## Crystals that contain barium: screening for a given maximum zone-centre phonon frequency without LO shift

Goal: find which of 11 crystals that contain barium comes to a maximum zone-centre phonon frequency without LO shift of 266.5 cm⁻¹, within 20.0 cm⁻¹. I ran PBE in CP2K 2026.2, one candidate after another. Earlier calculations already give the bulk modulus for all candidates. Here they are:

```
candidate                  bulk modulus (GPa)
BaHfFe2Si2 (P4mm)                       61.43
BaCaO2 (P-6m2)                          77.80
BaSrF4 (R-3m)                           57.23
BaPd2AsP (P4mm)                         58.31
BaCaZn2Ge2 (P-6m2)                      42.53
BaAl2 (P4/nmm)                          24.72
BaCa2AsP (P4mm)                         27.67
Ba2TiPbO6 (Fm-3m)                      124.58
Ba2TiTaO6 (Fm-3m)                      160.28
BaMoO3 (cubic perovskite)              175.23
BaSrZn2Ge2 (P-6m2)                      40.38
```

In earlier results for crystals that contain barium, the maximum zone-centre phonon frequency without LO shift is mostly higher when the bulk modulus is higher. This trend guides the choice.

I began with BaMoO3 and got 508.2 cm⁻¹. Too high. I moved to Ba2TiPbO6, whose bulk modulus is lower at 124.58 GPa, and got 678.1 cm⁻¹. The result for Ba2TiPbO6 moved away from the target, against the rule of thumb, so bulk modulus is not all that counts. I continued the search. To bring the value down I chose BaCa2AsP, with a lower bulk modulus (27.67 GPa). It gives 311.4 cm⁻¹. Since the result is above the target, I picked BaAl2, with a lower bulk modulus of 24.72 GPa. Its result is 279.2 cm⁻¹. With 279.2 cm⁻¹, BaAl2 reaches the target of 266.5 cm⁻¹. I needed four runs.